One at a time, 8 lanthanum-doped crystals that contain oxygen are calculated with PBEsol in the unnamed code until one shows a change in volume per atom of 2.4 %, within 0.2 %.

The table below summarises the distance to the site's neighbours of the candidates, known from earlier calculations.

| candidate | crystal structure | defect | mean distance to neighbours (Å) |
|---|---|---|---|
| CaCu2O3 | Pmmn | La-doped, cell of 48 atoms | 2.43 |
| SrSc2O4 | Cmcm | La-doped, cell of 42 atoms | 2.45 |
| MgZn2O3 | Cm | La-doped, cell of 36 atoms | 2.26 |
| ZrHf2TiO8 | P-42m | La-doped, cell of 48 atoms | 2.41 |
| Ba6NO3F2 | C2/m | La-doped, cell of 36 atoms | 2.55 |
| CaHf2PbO6 | Imm2 | La-doped, cell of 40 atoms | 2.46 |
| LiNbO3 | R3c | La-doped, cell of 40 atoms | 2.32 |
| SrTaNO2 | C2/m | La-doped, cell of 40 atoms | 2.81 |

For lanthanum-doped crystals that contain oxygen, earlier results indicate that the change in volume per atom is mostly smaller where the distance to the site's neighbours is larger. The search uses this as a guide.

The search starts with La-doped LiNbO3, which gives 3.8 %. Too high a result calls for a larger distance to the site's neighbours, and La-doped CaCu2O3, with 2.43 Å, gives 1.4 %. Linear estimation from the last two results suggests a distance to the site's neighbours of about 2.38 Å. Nearest among those left is La-doped ZrHf2TiO8, with 2.41 Å, which gives 2.9 %. No crystal was found. According to the guiding rule and the values computed so far, the wanted structure should have a distance to the site's neighbours between 2.41 Å and 2.43 Å, but no untried candidate has a value in that range. The closest result was the 2.9 % obtained for La-doped ZrHf2TiO8.